# A search of crystals that contain gallium for a prescribed effective hole mass

The aim is to identify, among 10 crystals that contain gallium, a crystal with an effective hole mass within 0.080 mₑ of 0.669 mₑ. The effective hole mass is obtained with r2SCAN in VASP 6.6.1 for a single candidate at a time. All structures used here were first relaxed with PBE. Earlier calculations provide the band gap for every candidate. These values are given in the following table.

```
candidate          band gap (eV)
Al2Ga2As3P (Cm)              1.3
LuAlGa2O6 (R3)               4.0
Al3Ga2SbAs4 (R3m)            0.3
YGaBN3 (P3m1)                1.5
AlGaS3 (R-3)                 2.0
Ba4TaGaO8 (C2/m)             3.5
AlGaBi2O6 (R-3)              3.0
InGaZnO4 (R3m)               1.6
Ga6SbAsP4 (Cm)               0.5
Sc2GaInO6 (R3)               3.7
```

The selection is guided by a trend found earlier for crystals that contain gallium: those with a larger band gap tend to have a larger effective hole mass. InGaZnO4 is calculated first and gives 1.165 mₑ. Since the value is too high, Al2Ga2As3P is calculated next, its band gap (1.3 eV) being smaller. The result is 0.201 mₑ. A straight line through the last two results places the target at a band gap of about 1.4 eV. Of the remaining candidates, YGaBN3 comes nearest (1.5 eV), and it gives 0.634 mₑ. Its value lies within the tolerance, and this crystal is accordingly the one that was sought. The search required three runs.